Locating the biaxial strain in the (001) plane that gives ZrBrN (Pmmn) a chosen strain normal to the plane

This brief seeks the biaxial strain in the (001) plane that brings the strain normal to the plane of ZrBrN (Pmmn) to 0.9 % within 0.2 %, using MACE-MPA-0+D3(BJ) in MACE. Only the following settings can be calculated: -1.6, -0.8, +0.8 and +1.6 %.

Starting at −1.6 % gives 1.8 %. The value so far is too high. Since a crystal that is stretched in a plane usually gets thinner across it, the next setting is −0.8 %, which gives 0.9 %. That meets the target of 0.9 % within the tolerance, and the search stops after two runs.